For AlGa5P6 (C222), we are looking for the biaxial strain in the (001) plane that gives a mean nearest-neighbour distance of 2.3649 Å within 0.0020 Å. Each run is a PBEsol calculation in Quantum ESPRESSO 7.5. The available settings are -2.4, -1.2, 0, +1.2 and +2.4 %, and nothing in between can be run.

At 0 %, the starting point, the result is 2.3559 Å. So far the result is too low. Since stretching a crystal usually moves its atoms apart, we moved to +2.4 % next, and that gave 2.3761 Å.

Drawing a straight line through the last two results puts the target near +1.1 %. We ran the closest available setting, +1.2 %, and got 2.3660 Å. That is within the tolerance, so the search ends here after three runs.